Goal: a minimum direct gap of 0.595 eV for YSc4N5 (I4/m), within 0.050 eV, set by thickness of a film with (110) faces. All runs are PBE calculations in CP2K. Geometries come from an earlier relaxation with PBEsol. Only the following settings are available for runs: 5.1, 10.2, 15.3 and 20.4 Å.

Starting at 20.4 Å gives 0.250 eV.

The opening run at the end of the available range fell short of the target. With one side excluded, 10.2 Å is tried next. It gives 0.563 eV. This is close enough to 0.595 eV. The search is complete.